We look for a crystal with a density of states at the Fermi level of 1.7 states/eV per atom, give or take 0.1 states/eV per atom, among 13 crystals that contain titanium. The density of states at the Fermi level is computed for one candidate after another, with PBEsol in Quantum ESPRESSO 7.5. Earlier calculations give the mean nearest-neighbour distance of each candidate, listed below.

| candidate | structure | mean nearest-neighbour distance (Å) |
|---|---|---|
| Sr2TiRuO6 | I4/m | 2.092 |
| TiNbSe4 | Cmmm | 2.497 |
| TiTa2C2 | R-3m | 2.151 |
| Sr2TiNbSe6 | P-3m1 | 2.733 |
| Ti4Al2CN | P-3m1 | 2.263 |
| TiAlW | P-6m2 | 2.617 |
| TiAs | P6_3/mmc | 2.536 |
| TiCu | P4/nmm | 2.563 |
| TiTa | Cmmm | 2.807 |
| TiNbSi3Ge | C2 | 2.556 |
| TiTaPb2O6 | Fm-3m | 2.153 |
| HfTiGe2 | P-6m2 | 2.738 |
| Ti4Al2CO | P-3m1 | 2.261 |

In earlier results for crystals that contain titanium, the ones whose mean nearest-neighbour distance is larger mostly have a density of states at the Fermi level that is higher, so the mean nearest-neighbour distance is a useful guide here.

Our first calculation is for TiNbSe4 and gives 0.5 states/eV per atom. That is too low, so a crystal with a larger mean nearest-neighbour distance is next: TiTa, whose mean nearest-neighbour distance is 2.807 Å. It gives 1.7 states/eV per atom. This is the crystal we were looking for, so the search stops here.